Among 9 elemental crystals, I looked for one with an elastic constant C11 of 106.5 GPa, within 20.0 GPa. I calculated the elastic constant C11 with WC in GPAW 26.7.0, one candidate at a time. From earlier calculations I already have the volume per atom of every candidate. They are listed here:

```
candidate  structure  volume per atom (Å³)
Ge           diamond                 23.01
Ir               fcc                 14.14
Si           diamond                 20.10
Co               fcc                 10.54
Pt               fcc                 15.20
Mo               bcc                 15.39
Ba               bcc                 58.15
Au               bcc                 17.49
Na               bcc                 36.90
```

Among elemental crystals, the earlier calculations mostly pair a larger volume per atom with a lower elastic constant C11. I applied this rule only to elemental crystals when choosing the next candidate.

The search began with Mo, which gave an elastic constant C11 of 486.3 GPa. Too high. I picked Na next, with a larger volume per atom of 36.90 Å³, and obtained 8.5 GPa. The result was below the target, so the next run was Ge, with its smaller volume per atom of 23.01 Å³. It gave 114.0 GPa. That matches the target of 106.5 GPa within the tolerance, which makes this crystal the one sought. The search took three runs.